### Screening crystals that contain tin for a target estimated Vickers hardness

Among 14 crystals that contain tin, we look for an estimated Vickers hardness of 1.7 GPa, allowing 0.4 GPa. Candidates are calculated one after another with SevenNet-0 in SevenNet. For each candidate, the volume per atom is already known from earlier calculations:

```
candidate   structure  volume per atom (Å³)
Si5Sn3             R3                23.433
Si3Ge5Sn2        Imm2                24.631
GeSn2N4            Pm                15.723
Sn3N4          P6_3/m                17.402
Si2Ge3SnN8         Pm                12.644
Si3Ge2SnN8         C2                11.282
Ge3Sn3N8         R-3m                11.971
Si2Ge3Sn        I-4m2                24.097
Si5Ge6Sn         Pmm2                22.899
Si5Ge3Sn2          Cm                23.940
Ge3Sn5          P-43m                31.776
Si3Sn3N8           C2                12.511
Si9Sn             I-4                21.476
Si5Sn2C          Cmm2                20.465
```

Earlier results for crystals that contain tin show that those with a larger volume per atom mostly have a lower estimated Vickers hardness, which guides our choice among them.

1. Starting with Sn3N4, we obtain an estimated Vickers hardness of 4.3 GPa.
2. To bring the value down, the search moves to a larger volume per atom and takes Si9Sn (21.476 Å³), which gives 5.8 GPa.
3. Against expectation, Si9Sn moved the result away from the target. The volume per atom is clearly only part of the picture, and we continue. To bring the value down, the search moves to a larger volume per atom and takes Si3Ge5Sn2 (24.631 Å³), which gives 2.5 GPa.
4. The result is above the target. Next is Ge3Sn5, with a larger volume per atom of 31.776 Å³, giving 1.7 GPa.

The search ends here, since this crystal is the one that matches 1.7 GPa.